Pressure and the lattice parameter b of SiGe (Cm)

We seek the pressure for which the calculated lattice parameter b of SiGe (Cm) equals 3.906 Å within 0.001 Å. All runs use PBEsol in VASP. Only the settings 0, 0.5, 1 and 1.5 GPa can be computed.

At 0 GPa, the starting point, the result is 3.921 Å. The value so far is too high. Since pressure usually shortens the lattice parameters, the next setting is 0.5 GPa, which gives 3.914 Å. From a linear estimate based on the last two runs, the target should be reached at roughly 1.07 GPa. The nearest available setting is 1 GPa, so the next run is made there. It gives 3.906 Å. This is within the tolerance, so the search ends.

The following table gives the runs in the sequence in which they were carried out.

```
pressure (GPa)  b (Å)
0               3.921
0.5             3.914
1               3.906
```